Our aim was to tune the biaxial strain in the (100) plane until the volume per atom of Lu4NbAlO10 (Cc) came within 0.03 Å³ of 13.53 Å³. All runs were done in SevenNet with SevenNet-l3i5. Our choice was restricted to the settings we could actually run, which were -3.6, -2.4, -1.2 and 0 %.

The first run, at 0 %, gives 14.18 Å³.
Since stretching a crystal usually gives it more volume and our value was too high, it made sense to try -2.4 % next. That run gave 13.77 Å³.
From a straight line through the last two runs we expect the target at about -3.8 %. The nearest setting is -3.6 %, giving 13.55 Å³.
That lies within the tolerance of the target, so no more runs are needed.